To find a crystal among 9 crystals of space group P2 with a maximum zone-centre phonon frequency without LO shift of 363.00 cm⁻¹ to within 20.00 cm⁻¹, sequential PET-MAD-S 1.6 calculations were carried out in UPET 0.3.1.

For each candidate, the volume per atom had been obtained in earlier calculations. These values are shown below.

```json
[
  {"candidate": "TiTaVSi6", "volume per atom (Å³)": 13.5},
  {"candidate": "AlCuMo2O8", "volume per atom (Å³)": 10.3},
  {"candidate": "AlCuMo2Se8", "volume per atom (Å³)": 20.6},
  {"candidate": "HfTiMoSi6", "volume per atom (Å³)": 14.3},
  {"candidate": "AlCuMo2S8", "volume per atom (Å³)": 18.3},
  {"candidate": "TiTaMoSi6", "volume per atom (Å³)": 13.7},
  {"candidate": "ZnCdW2O8", "volume per atom (Å³)": 11.7},
  {"candidate": "TiNbAl4", "volume per atom (Å³)": 16.5},
  {"candidate": "TaNbAl4", "volume per atom (Å³)": 16.5}
]
```

Candidates were chosen according to earlier findings for crystals of space group P2, in which a larger volume per atom mostly accompanied a lower maximum zone-centre phonon frequency without LO shift. The first candidate was AlCuMo2Se8, with a calculated maximum zone-centre phonon frequency without LO shift of 325.43 cm⁻¹. This result was too low, so a crystal with a smaller volume per atom was taken next: TiNbAl4, with 16.5 Å³, gave 353.99 cm⁻¹. This crystal was accordingly the one sought, and no further candidates were examined after two runs.